The task is to find, among 10 crystals of space group F-43m, one whose Fermi velocity is 2.23 ×10⁵ m/s, within 0.40 ×10⁵ m/s. I calculate candidates one by one with PBE in Quantum ESPRESSO 7.5.

The volume per atom of each candidate is known from earlier calculations and appears in the table below.

| candidate | volume per atom (Å³) |
|---|---|
| CoNi2Mo | 12.0 |
| AlCu2Ag | 14.1 |
| LaYMgOs | 23.9 |
| TiTaCuRu | 15.2 |
| Cu2AgSn | 16.4 |
| CoNi2Ru | 12.0 |
| CoNi2Pd | 12.3 |
| TiNbRuMo | 15.7 |
| NiCu2Ag | 13.2 |
| Nb2AlCo | 15.6 |

For crystals of space group F-43m, earlier results show the volume per atom and the Fermi velocity mostly rising together. I use this to pick the next candidate.

First comes CoNi2Mo. Its Fermi velocity is 1.79 ×10⁵ m/s.

The result falls short, so a crystal with a larger volume per atom comes next. For CoNi2Pd (12.3 Å³) I get 2.17 ×10⁵ m/s.

It falls within the tolerance, so this crystal is the one, found after two runs.